The question is which pressure gives ScTaO4 (Pc) a lattice parameter a of 4.87 Å, allowing 0.01 Å. It is settled by PBEsol calculations in VASP 6.6.1. Calculations are available only at the following settings: 0, 3, 6 and 12 GPa.

A first calculation at 0 GPa returns 5.01 Å. It is known that pressure usually shortens the lattice parameters. With the current value too high, the next run uses 6 GPa and yields 4.94 Å. A straight line through the last two runs reaches the target at about 12.0 GPa. The nearest available setting is 12 GPa, which gives 4.87 Å. That result meets the target of 4.87 Å within the tolerance, so no further runs are needed.